To find a crystal with a transverse speed of sound of 2.525 km/s, within 0.090 km/s, candidates from a set of 10 crystals of space group Imm2 are calculated one by one. The calculations use PET-OMat-S in UPET. For each candidate, the volume per atom is already known from previous calculations. These values are listed below.

\begin{tabular}{lr}
\hline
candidate & volume per atom (Å³) \\
\hline
YZnCu & 18.953 \\
Hf2NbCN2 & 11.713 \\
Au2GeSe3 & 26.175 \\
ZrHf2TiVN5 & 10.908 \\
TaNbMo2 & 16.921 \\
TaNbAs2 & 17.750 \\
In5As3P2 & 28.327 \\
Au2GeTe3 & 31.357 \\
TaNbN2 & 11.035 \\
TaNbP2 & 16.050 \\
\hline
\end{tabular}

Within crystals of space group Imm2, previous results show an opposite trend between the two properties: as the volume per atom increases, the transverse speed of sound mostly decreases. The next candidate is chosen with this in mind.

1. The search starts with TaNbP2, whose transverse speed of sound turns out to be 3.581 km/s.
2. That is above the target. The next candidate therefore has a larger volume per atom: Au2GeSe3, at 26.175 Å³, which gives 1.368 km/s.
3. By a linear estimate from the last two results, the target corresponds to a volume per atom near 20.881 Å³. The closest remaining candidate is YZnCu (18.953 Å³), which yields 1.754 km/s.
4. Too low, so the next choice is TaNbMo2, whose volume per atom is smaller (16.921 Å³). The result is 2.501 km/s.

With this result the search is complete. It took four runs in total.